This search asks which of 13 crystals that contain sulfur reaches a band gap of 1.70 eV, with a tolerance of 0.10 eV. The calculations use r2SCAN0 in VASP and treat the candidates one by one. The table below lists the volume per atom of all candidates, taken from calculations done earlier.

| candidate | structure | volume per atom (Å³) |
|---|---|---|
| NaScS2 | R-3m | 19.945 |
| Cu2S | Pn-3m | 20.035 |
| HfBeAg2S4 | I-42m | 21.163 |
| HgS | zinc blende | 25.548 |
| InCdPS | R3m | 25.235 |
| InCdSbS | R3m | 29.914 |
| AgGaS2 | P-4m2 | 21.302 |
| ZnAg2GeSe2S2 | Fmm2 | 22.952 |
| InCdAsS | R3m | 26.583 |
| PbS | rock salt | 26.416 |
| ScRhS | half-Heusler | 16.840 |
| Hg2SeS | P-4m2 | 27.216 |
| ScInS2 | R-3m | 22.725 |

A helpful pattern comes from earlier results for crystals that contain sulfur: when the volume per atom is larger, the band gap is mostly smaller. We use this to decide where to look.

To get started, we calculate InCdPS and obtain 2.55 eV. Since the result is too high, the next candidate should have a larger volume per atom. Hg2SeS, at 27.216 Å³, gives 0.86 eV. Estimate by straight line: volume per atom ≈ 26.231 Å³. Next PbS (26.416 Å³): 1.64 eV. With this result we have found the crystal we were after, and no further calculations are needed. In total, the search for 1.70 eV took three runs.